At which share of Te replaced by Se does the Debye temperature of CaTe (rock salt) reach 283 K, within 4 K? Calculations with PBEsol in GPAW are used to answer this question. Within this study, a crystal can be computed at 0, 50, 75 and 100 % only.

An initial run is made at 75 %, and it gives 307 K.

This is too high, and a single run does not show which way to go, so a second run is made at 50 %. It gives 285 K. With this result inside the tolerance, the search is complete after two runs.